We look for the biaxial strain in the (001) plane that brings the density of CuO (P4_2/mmc) to 6.250 g/cm³, within 0.006 g/cm³, using LDA calculations in CP2K. Runs are possible only at the following settings: 0, +0.5, +1 and +1.5 %.

At 0 % the first run gives 6.291 g/cm³. The result so far is too high. As stretching a crystal usually lowers its density, the search moves to +1 %, which yields 6.215 g/cm³. The last two runs give a linear estimate of about +0.54 %. At +0.5 %, the nearest available setting, the result is 6.253 g/cm³. This matches the target of 6.250 g/cm³ within the tolerance, so the search ends after three runs.